The target is a lattice parameter c of 10.3284 Å for H2C9S2I2N2 (P-1), with a tolerance of 0.0060 Å. The setting to be varied is the pressure. All runs use r2SCAN+rVV10 in the unnamed code. Only the settings 0, 2, 4 and 6 GPa can be computed. Values between them are not available.

At 0 GPa, the starting point, the value is 10.4216 Å. So far the result is too high. It is known that pressure usually shortens the lattice parameters. The search therefore moves to 2 GPa. The value there is 10.3682 Å. On a linear estimate, the target lies at about 3.5 GPa. The nearest setting we can use is 4 GPa. There the value is 10.3297 Å. That value falls within the tolerance, and the search stops here.